### Biaxial strain in the (001) plane that gives MgZnO2 (Cm) the wanted mean nearest-neighbour distance

Calculations with PBEsol in VASP are used to find a suitable biaxial strain in the (001) plane for MgZnO2 (Cm). The target is a mean nearest-neighbour distance of 1.962 Å. The tolerance is 0.001 Å. Only the settings -3, -2, -1 and 0 % are available for runs.

Run one uses -3 %. It yields 1.949 Å. The current value is too low. It is known that stretching a crystal usually moves its atoms apart. The search therefore moves to -2 %, which gives 1.955 Å. The last two results define a straight line. This line meets the target at about -0.8 %. The next run uses the nearest setting, -1 %, and gives 1.962 Å. The target of 1.962 Å is reached within the tolerance. The search stops after three runs.